**A volume per atom target and a screen of crystals that contain gallium**

Here the task is to pick, out of 15 crystals that contain gallium, one whose volume per atom is 34.8 Å³, within 0.9 Å³. Each candidate is run separately with SevenNet-l3i5 in SevenNet 0.13.0. The table lists the known mean atomic mass for each candidate.

| candidate | mean atomic mass (u) |
|---|---|
| GaBSbN (R3m) | 54.08 |
| AlGa4As4N (I-4m2) | 61.96 |
| Li2GaInO4 (C222_1) | 32.80 |
| MnGa4 (Im-3m) | 66.77 |
| LaAlGa2S6 (P4/mmm) | 49.77 |
| Ba6GaBiO2 (P4/mmm) | 113.47 |
| Al2GaF9 (P4/mmm) | 24.56 |
| Al3Ga2 (C2/m) | 44.08 |
| GaCdBiTe (R3m) | 129.68 |
| AlGa2N3 (R3) | 34.74 |
| Mg3ScGaO6 (R3m) | 25.78 |
| Ga2AsP (P-4m2) | 61.34 |
| Ga2SbP (Pmn2_1) | 73.05 |
| LiGaO2 (P4/mmm) | 27.17 |
| GaInO3 (Cm) | 46.51 |

To pick the next candidate, it helps that earlier results for crystals that contain gallium show the volume per atom mostly rising with the mean atomic mass: a higher mean atomic mass tends to mean a larger volume per atom.

First up is Al3Ga2, which gives 17.4 Å³. The value falls short, so the choice falls on Ba6GaBiO2, which has a higher mean atomic mass of 113.47 u. It gives 34.0 Å³. It falls within the tolerance, so the crystal has been found.